This workflow looks for the biaxial strain in the (001) plane that brings the mean nearest-neighbour distance of MgTi2O5 (Cmcm) to 1.894 Å, allowing a deviation of 0.002 Å, and answers the question with SevenNet-l3i5 calculations in SevenNet. No runs can be made between the listed settings, which are -2, -1, 0, +1 and +2 %.

The initial run is made at +2 % and returns 1.926 Å.

The value obtained so far is too high. Because stretching a crystal usually moves its atoms apart, the search moves to +1 %, which gives 1.914 Å.

A linear estimate based on the last two runs gives about -0.7 %, and the run at the nearest available setting, -1 %, results in 1.893 Å.

The result is within the tolerance, so the workflow accepts it and stops the search.